**Finding the strain along [001] under uniaxial stress that gives Si7Ge (Pm) a desired transverse strain**

Here the question is at which strain along [001] under uniaxial stress the transverse strain of Si7Ge (Pm) comes to -0.417 % (within 0.040 %). Calculations with r2SCAN in GPAW 26.7.0 provide the answer. Runs are available at -2.4, -1.2, +1.2 and +2.4 % and at no other settings.

At -1.2 %, the starting point, the result is 0.220 %.

The value so far is too high. Since a crystal that is stretched in one direction usually shrinks across it, the next run moved to +2.4 %, which gave -0.409 %. The result falls within the tolerance, so this setting is the one we keep.